Target: a density of states near the Fermi level of 0.05 states/eV per atom, within 0.01 states/eV per atom, among 13 crystals that contain tin. Candidates were calculated one by one with GFN1-xTB in tblite.

For all candidates the mean atomic mass is already available:

<table>
<tr><th>candidate</th><th>mean atomic mass (u)</th></tr>
<tr><td>Si2Ge7Sn (R3m)</td><td>68.33</td></tr>
<tr><td>Ge7Sn (Amm2)</td><td>78.39</td></tr>
<tr><td>Si7Sn (P3m1)</td><td>39.41</td></tr>
<tr><td>Si3GeSnC3 (Pmm2)</td><td>38.95</td></tr>
<tr><td>Ge7Sn (Cm)</td><td>78.39</td></tr>
<tr><td>Ge9Sn (R3m)</td><td>77.24</td></tr>
<tr><td>Ge3SnC4 (P3m1)</td><td>48.08</td></tr>
<tr><td>Ge7Sn (R3m)</td><td>78.39</td></tr>
<tr><td>Ge4SnC3 (P3m1)</td><td>55.66</td></tr>
<tr><td>SiSnC8 (Cm)</td><td>24.29</td></tr>
<tr><td>Si3Ge2SnC2 (Pmm2)</td><td>46.53</td></tr>
<tr><td>Si5SnC2 (Cm)</td><td>35.39</td></tr>
<tr><td>Si4Ge4SnC (Imm2)</td><td>53.36</td></tr>
</table>

Going by earlier results for crystals that contain tin, candidates with a higher mean atomic mass should mostly have a lower density of states near the Fermi level, so the choice is made on that basis.

Starting with Si3GeSnC3, we obtain 0.18 states/eV per atom. The value is too high, so the next candidate, Ge4SnC3, has a higher mean atomic mass (55.66 u). It yields 0.13 states/eV per atom. Too high. A higher mean atomic mass should help, so Si2Ge7Sn (68.33 u) comes next, giving 0.07 states/eV per atom. From the last two runs, a linear estimate points to a mean atomic mass of about 72.55 u. Ge9Sn, with 77.24 u, is closest among the rest and yields 0.05 states/eV per atom. So this is the one, and the search is complete after four runs.